At what strain along [0001] under uniaxial stress does the longitudinal speed of sound of BaAlGeH (P3m1) reach 4.65 km/s within 0.01 km/s? Runs with PBEsol in Quantum ESPRESSO settle this. Calculations are available only at -1.6, -0.8, 0, +0.8 and +1.6 %, so the answer must be chosen from these settings.

A first calculation at 0 % yields 4.68 km/s. The value is too high so far, and the direction of change is not yet known, so +0.8 % is tried next. The result is 4.65 km/s. This meets the target of 4.65 km/s within the tolerance, and no further runs are needed.